Which of 9 crystals of space group P6_3mc has an elastic constant C33 of 40 GPa, within 2 GPa? The elastic constant C33 is calculated with MACE-MPA-0 in MACE 0.3.16, one candidate at a time. The table lists the mean nearest-neighbour distance of each candidate from earlier calculations.

<table>
<tr><th>candidate</th><th>mean nearest-neighbour distance (Å)</th></tr>
<tr><td>SrMnS3</td><td>2.53</td></tr>
<tr><td>CaIn2SbP</td><td>2.82</td></tr>
<tr><td>ZnHg3S4</td><td>2.45</td></tr>
<tr><td>NbCrAlC</td><td>2.20</td></tr>
<tr><td>MoC</td><td>2.02</td></tr>
<tr><td>SrIn2SbP</td><td>2.86</td></tr>
<tr><td>MgIn2SbP</td><td>2.77</td></tr>
<tr><td>LiZnGe</td><td>2.61</td></tr>
<tr><td>BaIn2SbP</td><td>2.91</td></tr>
</table>

Among crystals of space group P6_3mc, a larger mean nearest-neighbour distance mostly goes with lower values of elastic constant C33, according to earlier results. The search uses this.

For SrMnS3, the first candidate, the elastic constant C33 is 66 GPa.

The value is too high, so LiZnGe is tried next for its larger mean nearest-neighbour distance of 2.61 Å. It gives 39 GPa.

This crystal is the one looked for, found after two runs.